For CoAuSe2C2 (Pc), the volume per atom depends on the biaxial strain in the (001) plane. The aim is a volume per atom of 13.560 Å³, within 0.020 Å³. We calculate it with PET-OMat-S in UPET. The choice of setting is limited. A run can be made at -1.5, -1, -0.5 and 0 % only.

We begin at −1.5 %. The result is 13.339 Å³. So far the result is too low. It is known that stretching a crystal usually gives it more volume. The search therefore moves to −1 %. The value there is 13.448 Å³. A straight line through the last two runs reaches the target at about −0.49 %. The nearest available setting is −0.5 %. It gives 13.559 Å³. The target of 13.560 Å³ is thus met. The search required three runs.